Screening crystals of space group Pm that contain carbon for a target lattice parameter b

We have 13 crystals of space group Pm that contain carbon and want the one with a lattice parameter b of 3.99 Å, allowing 0.05 Å. The lattice parameter b is calculated with GFN1-xTB in tblite for one candidate at a time. Before starting, here is the mean atomic mass of every candidate:

| candidate | mean atomic mass (u) |
|---|---|
| Si5SnC6 | 27.60 |
| Si3GeC4 | 25.62 |
| TaSi8SnC10 | 32.22 |
| Si6SnC | 37.40 |
| Si2GeC | 35.20 |
| Si3Ge3SnC | 54.11 |
| Si5Sn2C | 48.73 |
| TaSi5C6 | 32.79 |
| SiGe10Sn4C | 77.58 |
| Si7SnC8 | 25.71 |
| Ge12SnC3 | 64.14 |
| Si10GeSn4C | 52.52 |
| Si4SnC3 | 33.39 |

For crystals of space group Pm that contain carbon, a higher mean atomic mass mostly goes with a larger lattice parameter b, according to earlier results. This helps us decide which candidate to try. For Si2GeC, our first candidate, the calculation gives 3.64 Å. Too low. Next is Si5Sn2C, whose mean atomic mass is higher, at 48.73 u. Its result is 3.73 Å. The value is too low, so we choose Si3Ge3SnC, which has a higher mean atomic mass of 54.11 u. The calculation gives 3.77 Å. The result is below the target. We therefore pick a crystal with a higher mean atomic mass, Ge12SnC3 (64.14 u), and get 3.91 Å. That is too low, so the next candidate should have a higher mean atomic mass: SiGe10Sn4C, with 77.58 u. It gives 3.98 Å. This is within the tolerance, so this crystal is the one we were looking for.